At which share of S replaced by N does the bulk modulus of ScS (rock salt) reach 110.0 GPa, to within 5.0 GPa? Calculations with PBEsol in VASP are used to find out. The choice of settings is limited to 0, 25, 50, 75 and 100 %, and no further values can be calculated.

Starting at 50 %, we obtain 146.0 GPa.

That is too high, and one run does not show which way to go, so a second run is made at 100 %. It gives 212.9 GPa.

The last two points, joined by a straight line, reach the target at about 23 %. The closest available setting, 25 %, gives 126.8 GPa.

From the last two runs, a linear estimate places the target near 10 %. The run at 0 %, the nearest available, yields 111.0 GPa.

The value lies inside the tolerance, so the search finishes with four runs.

Taken together, the runs form the table below, arranged in the order in which they were made.

```
share replaced (%)  bulk modulus (GPa)
50                               146.0
100                              212.9
25                               126.8
0                                111.0
```